Selection from crystals of space group I-4m2 by band gap

Among 13 crystals of space group I-4m2, the aim is a band gap of 1.396 eV (tolerance 0.100 eV). Candidates are calculated one by one using LDA in VASP.

Previous calculations provide the following values of mean nearest-neighbour distance for the candidates:

```
candidate	mean nearest-neighbour distance (Å)
LuScAs2O8	1.78
LiLaNb2O7	1.99
Al3AsP2	2.38
AlIn2Sb3	2.73
LaNbSiGeO8	1.78
In3Sb2As	2.72
InGeSbTe4	2.93
CaMoS2Cl	2.43
CaMoSe2Cl	2.52
HfNbSiGeO8	1.75
HfGe2SnO8	1.82
ScTaSi2O8	1.69
CaMoTe2Cl	2.62
```

Earlier results for crystals of space group I-4m2 show that a larger mean nearest-neighbour distance mostly goes with a smaller band gap, which guides the choice of candidates. The search begins with CaMoSe2Cl. Its calculated band gap is 0.000 eV. To raise the result, the search moves to a smaller mean nearest-neighbour distance with LiLaNb2O7 (1.99 Å), which gives 1.554 eV. Since the value lies above the target, we choose Al3AsP2, a crystal with a larger mean nearest-neighbour distance (2.38 Å). It returns 1.337 eV. No further candidates need to be examined, since this crystal meets the tolerance.